The search covers 9 crystals that contain cadmium. Target: an effective hole mass of 2.728 mₑ, within 0.040 mₑ. Each candidate is calculated in turn, with rev-vdW-DF2 in CP2K 2026.2. Known values of the band gap, from earlier calculations, are as follows:

| candidate | structure | band gap (eV) |
|---|---|---|
| ZnCd4HgS6 | Pm | 0.62 |
| CdZnS2 | P-4m2 | 1.21 |
| CdGe2I6 | P-3m1 | 2.03 |
| CdPSe3 | R-3 | 1.03 |
| Cd2Pb2SeS3 | P3m1 | 1.10 |
| CdF2 | fluorite | 2.85 |
| Zn3CdTe4 | P-43m | 0.83 |
| Mg3CdSe4 | P-43m | 1.70 |
| BaCdTeO | Cmcm | 0.77 |

Earlier results cover crystals that contain cadmium. In these, the effective hole mass is mostly larger where the band gap is larger. The search uses this as a guide. CdPSe3 is calculated first. It gives 0.942 mₑ. Too low. CdF2, with a larger band gap of 2.85 eV, comes next. It yields 2.741 mₑ. The result matches 2.728 mₑ. This crystal is the answer.